## Lattice parameter c of NiPtSi2 (Pmn2_1) as a function of pressure

The aim is to find the pressure at which NiPtSi2 (Pmn2_1) has a lattice parameter c of 5.66 Å within 0.01 Å, using PBEsol calculations in Quantum ESPRESSO. Runs are available only at 0, 3, 6, 9 and 12 GPa.

At 6 GPa, the starting point, the result is 5.69 Å. Because pressure usually shortens the lattice parameters, a value that is too high calls for a move toward 12 GPa. That run gives 5.63 Å. A straight line through the last two runs reaches the target at about 9.0 GPa. The nearest available setting, 9 GPa, gives 5.66 Å. The result matches the target of 5.66 Å within the tolerance, so the search stops after three runs.